The search looks for the strain along [1-100] under uniaxial stress that brings the minimum direct gap of Ga5In2P7 (R3m) to 0.711 eV within 0.020 eV, using PBEsol calculations in VASP. Runs are possible only at 0, +1.5, +3 and +4.5 %.

At 0 %, the first calculation gives 0.939 eV. The value from the first run, made at an end of the range, is too high. The settings left all lie on one side. The next run uses +3 % and yields 0.713 eV. The result lies within the tolerance of the target, and the search stops after two runs.